At which pressure does the minimum direct gap of AgBr (rock salt) equal 3.29 eV, within 0.02 eV? r2SCAN calculations in VASP are used to answer this. Runs are available at 0, 1.5, 3 and 6 GPa and at no intermediate or further settings.

Starting at 0 GPa, the calculated value is 3.18 eV. With the first run at the edge of the range giving too low a value, the search could only move in one direction. 3 GPa was therefore used next and gave 3.40 eV. Drawing a straight line through the last two points puts the target near 1.5 GPa. The run at 1.5 GPa, the nearest available setting, gives 3.30 eV. The result is within the tolerance, which ends the search. In total, three runs were needed.